### Finding a crystal with a target longitudinal speed of sound among crystals that contain barium

This section describes a search among 12 crystals that contain barium for a longitudinal speed of sound of 6.05 km/s, within a tolerance of 0.10 km/s. Each candidate was calculated in turn with SevenNet-l3i5 as implemented in SevenNet. Earlier calculations give the volume per atom of every candidate. These values are collected in the table below.

```
candidate     structure  volume per atom (Å³)
BaCaW2S6         P4/mmm                22.150
Ba3Zr2Nb2O12       R-3m                15.123
Ba2SrCdFe2O6       C2/m                16.200
Ba2AsPBr2            P1                34.138
BaSrHf2O6        P4/mmm                14.517
BaSrScTaO6        F-43m                14.023
BaSn2PbO6        P4/mmm                14.387
BaPbSO5              Cm                17.824
BaCaSn2O6        P4/mmm                14.057
Ba2ZrNbO6        P4/mmm                14.857
BaNaZrTaO6        F-43m                14.082
Ba2SrSn3O9        P-3m1                14.425
```

Among crystals that contain barium, a larger volume per atom mostly goes with a lower longitudinal speed of sound, according to earlier results. This guides which candidate to try next. A first calculation for BaCaW2S6 gives 4.80 km/s. This is below the target, so we turned to Ba2SrCdFe2O6, whose volume per atom of 16.200 Å³ is smaller. Its result is 4.86 km/s. Too low a value calls for a smaller volume per atom. The next candidate is BaSrScTaO6, at 14.023 Å³, and it gives 6.39 km/s. A straight line through the last two results puts the target at a volume per atom of about 14.507 Å³. Of the candidates left, BaSrHf2O6 comes nearest (14.517 Å³), and it gives 6.11 km/s. The search is complete: this is the crystal being looked for.